We look for the share of Ge replaced by Ti that brings the density of GeO2 (P3_121) to 3.37 g/cm³, to within 0.09 g/cm³, with PBE calculations run in VASP. Only 0, 33.3, 66.7 and 100 % are available as settings for the runs.

We start at 0 % and obtain 4.03 g/cm³. The first run used an end setting of the range and its result was too high, so only settings on one side remain. The next is 33.3 %, which gives 3.31 g/cm³. The result is close enough to 3.37 g/cm³, and the search ends here. Exactly 3.37 g/cm³ would require about 30.5 %, by interpolation between the runs.